# Finding the strain along [11-20] under uniaxial stress at which ZrSe2 (CdI2 type) reaches the wanted volume per atom

To see where the volume per atom of ZrSe2 (CdI2 type) comes to 24.63 Å³ within 0.03 Å³, I varied the strain along [11-20] under uniaxial stress and calculated each case with PBE+D3(BJ) in VASP. Of all the settings, only -1.6, -0.8, 0, +0.8 and +1.6 % are open to me for runs.

I started at 0 % and got 24.37 Å³. The last result was too low, and since stretching a crystal usually gives it more volume, +1.6 % was the sensible next setting. That run gave 24.61 Å³. That falls within the tolerance, so I did not need further runs. It took two runs in all.